To find the biaxial strain in the (001) plane at which the mean nearest-neighbour distance of WMo3O12 (Pm) comes to 1.7910 Å (within 0.0006 Å), I ran rVV10 calculations in VASP 6.6.1. As for the grid, it covers -2.4, -1.2, 0, +1.2 and +2.4 % and nothing in between, since no other settings could be run.

Starting at -1.2 %, the result is 1.7872 Å. The value so far is too low. Since stretching a crystal usually moves its atoms apart, the next setting to try is 0 %, which gave 1.7898 Å. Right direction, not far enough. Going further to +1.2 % gives 1.7926 Å. Neither 0 % nor +1.2 % gets within tolerance, although 1.7910 Å lies between their results and no setting sits between them. Best of the two is 0 % with 1.7898 Å. Linear interpolation suggests the target corresponds to about +0.5 %.